One of 11 selenium vacancies in crystals that contain selenium is wanted whose defect formation energy is 0.9 eV within 0.1 eV. The defect formation energy comes from r2SCAN+D3(BJ) runs in VASP, one crystal per run. Previous calculations provide the maximum shift of a host atom for each candidate, shown in the table.

| candidate | crystal structure | defect | max. shift of a host atom (Å) |
|---|---|---|---|
| Sb8Se5S7 | Pm | Se vacancy (site 3 of 5), cell of 39 atoms | 0.8 |
| Mo4Te2Se3S3 | Pm | Se vacancy (site 2 of 3), cell of 23 atoms | 0.1 |
| PtSnSe2S2 | P2/m | Se vacancy, cell of 23 atoms | 0.2 |
| GeSnSe2S2 | C2/m | Se vacancy, cell of 35 atoms | 0.3 |
| As2Se3 | C2/m | Se vacancy (site 2 of 3), cell of 29 atoms | 0.7 |
| NbMoSe2S2 | P3m1 | Se vacancy (site 1 of 4), cell of 35 atoms | 0.1 |
| TiSn2Se6 | C2/m | Se vacancy (next to 3 Sn), cell of 26 atoms | 0.3 |
| PtSnSe4 | P-3m1 | Se vacancy (next to 3 Sn), cell of 23 atoms | 0.6 |
| W2Mo2Se7S | P3m1 | Se vacancy (site 1 of 7), cell of 35 atoms | 0.1 |
| Mo2Se3S | P-6m2 | Se vacancy (site 2 of 3), cell of 35 atoms | 0.0 |
| Hf2Sn2Se5S3 | Pm | Se vacancy (site 4 of 5), cell of 23 atoms | 0.4 |

Guide for the choice: in earlier results for selenium vacancies in crystals that contain selenium, the defect formation energy was mostly lower where the maximum shift of a host atom was larger. The Se vacancy in Mo2Se3S comes first and gives 3.0 eV. The value exceeds the target, so the next candidate has a larger maximum shift of a host atom. The Se vacancy in As2Se3, at 0.7 Å, gives 0.9 eV. That is the crystal sought. Search complete after two runs.